This section searches 14 crystals of space group Fm-3m for one with a volume per atom of 30.009 Å³ within 1.000 Å³. Each candidate's volume per atom is calculated in turn with PBE, using GPAW. The search is guided by the mean atomic mass, which is already known for all candidates:

| candidate | mean atomic mass (u) |
|---|---|
| Sr3Cd | 93.8 |
| ScTaPb2Se6 | 111.4 |
| BaSrIn6 | 114.2 |
| RbK2BiCl6 | 58.5 |
| CaNb2O6 | 35.8 |
| Cu3Si | 54.7 |
| Cs2LiYCl6 | 57.4 |
| Rb3ScI6 | 106.3 |
| CsTlCl3 | 88.7 |
| Cs2GaAgBr6 | 92.3 |
| K2ReI6 | 114.0 |
| ZrNbF6 | 37.3 |
| TaTlPb2O6 | 89.6 |
| Cs2TaNbS6 | 73.2 |

The choice is guided by earlier results for crystals of space group Fm-3m, in which a higher mean atomic mass usually accompanies a larger volume per atom.

First to be calculated is Rb3ScI6, with a volume per atom of 51.517 Å³.

Since the result is above the target, RbK2BiCl6 is chosen next for its lower mean atomic mass of 58.5 u. Its result is 39.041 Å³.

The result lies above the target. The next choice, ZrNbF6, has a lower mean atomic mass of 37.3 u and gives 18.073 Å³.

A straight line through the two most recent results gives an estimated mean atomic mass of 49.4 u for the target. Cu3Si, whose mean atomic mass of 54.7 u is the nearest available, gives 12.266 Å³.

With Cu3Si the value drifted away from the target instead of approaching it. This indicates that the mean atomic mass is not the whole story, and the search continues. Since the result is below the target, Cs2LiYCl6 is chosen next for its higher mean atomic mass of 57.4 u. Its result is 29.754 Å³.

With this the search is complete after five runs: this is the crystal required.